Here the question is which crystal among 13 crystals that contain strontium reaches a formation energy of -1.9307 eV/atom, within 0.1000 eV/atom. We calculate the formation energy candidate by candidate with PBE in VASP 6.6.1.

From earlier calculations we know the volume per atom of each candidate, and these values are collected in the table that follows.

| candidate | structure | volume per atom (Å³) |
|---|---|---|
| Sr3Ca5 | I4/mmm | 46.69 |
| Sr2TaRuO6 | P4/mmm | 13.04 |
| SrCoPtAs2 | P2_1/c | 18.49 |
| SrZnTeO | Cmcm | 22.51 |
| BaSrZr2O6 | R3m | 14.91 |
| Sr3CdFe2O6 | C2/m | 14.54 |
| SrZrGa2Pb2 | Amm2 | 27.37 |
| Sr2YInTe5 | Cmc2_1 | 34.94 |
| Sr2SCl2 | Ibam | 33.94 |
| SrCaHf2O6 | Amm2 | 14.12 |
| SrHo2Ni2P4 | C2/c | 20.04 |
| BaSrCu4B4O12 | I422 | 13.61 |
| Sr2NbInN4 | C2/m | 14.49 |

Among crystals that contain strontium, earlier results show that the formation energy is mostly higher when the volume per atom is larger, which gives us a sensible order in which to test the candidates. As a first candidate we take Sr2YInTe5, which gives -1.2446 eV/atom. The result lies above the target. Following the rule of thumb, we pick a crystal whose volume per atom is smaller, namely SrZrGa2Pb2 (27.37 Å³), and obtain -0.2416 eV/atom. The rule of thumb fails for SrZrGa2Pb2, whose result lies further from the target than before. The volume per atom alone does not settle the matter, and we carry on. Since we are above the target, the next candidate should have a smaller volume per atom. We choose BaSrCu4B4O12, whose volume per atom is 13.61 Å³, and get -1.9130 eV/atom. This is the crystal we wanted, found after three runs.